Target: a Debye temperature of 502 K ± 20 K, sought among 11 crystals that contain magnesium. Each candidate is a separate PBE calculation in VASP.

Previous calculations supply the volume per atom of each candidate, shown in the table that follows.

| candidate | structure | volume per atom (Å³) |
|---|---|---|
| Y2MgS4 | P-6m2 | 28.314 |
| MgHgTe2 | P3m1 | 35.677 |
| Mg4Te2SeS | P3m1 | 29.430 |
| Mg4SiSnO8 | F-43m | 10.709 |
| RbMg2AgF6 | P4/mmm | 13.292 |
| SrMgC2O6 | Pmc2_1 | 11.678 |
| Mg2AsI | R3m | 33.129 |
| MgTiO3 | cubic perovskite | 11.287 |
| Mg5HgTe4Se2 | P3m1 | 32.198 |
| MgZn3O4 | Pm-3m | 10.066 |
| MgAlGaSe4 | R3m | 24.681 |

For crystals that contain magnesium, earlier results link a larger volume per atom to a lower Debye temperature in most cases, so candidates were chosen with this in mind.

MgTiO3 is calculated first and gives 731 K. The value is above the target, so MgAlGaSe4 is chosen for its larger volume per atom of 24.681 Å³. Its result is 222 K. As the result falls short of the target, the next candidate has a smaller volume per atom. SrMgC2O6 (11.678 Å³) yields 398 K. The search ended without a match. On the results gathered and the rule that guided the search, the wanted crystal should have a volume per atom between 11.287 Å³ and 11.678 Å³, but none of the untried candidates falls in that range. The closest result was that of SrMgC2O6, at 398 K.